**The band gap of crystals that contain indium and a search for a chosen value**

Here we search 12 crystals that contain indium for one whose band gap comes to 1.897 eV within 0.070 eV. Calculations with r2SCAN in GPAW are run for one candidate at a time.

For each candidate, the mean nearest-neighbour distance is known from previous calculations. These values are collected here.

| candidate | structure | mean nearest-neighbour distance (Å) |
|---|---|---|
| In2CdTe4 | Ama2 | 2.79 |
| Ga2In6Te7S | Amm2 | 2.83 |
| ZnIn2Se4 | Aem2 | 2.52 |
| GaInTeSe | Fmmm | 2.70 |
| InAgSe2 | P-4m2 | 2.62 |
| ScGa2InO6 | R3 | 1.98 |
| InCu2Pd2SnBi2 | P3m1 | 2.69 |
| ZnIn2Se4 | spinel | 2.57 |
| GaInAsP | Pmm2 | 2.46 |
| Al2InAsP2 | I-4m2 | 2.43 |
| In4SbAs3 | Amm2 | 2.67 |
| Al3InP3N | Pmm2 | 2.25 |

Earlier results for crystals that contain indium show that those with a larger mean nearest-neighbour distance mostly have a smaller band gap. We used this to guide our choice of candidates.

Our first choice is Ga2In6Te7S, with a calculated band gap of 0.168 eV. That lies below the target, so we move to Al2InAsP2, which has a smaller mean nearest-neighbour distance of 2.43 Å. The calculation gives 1.853 eV. This is the crystal we were looking for, so the search ends here after two runs.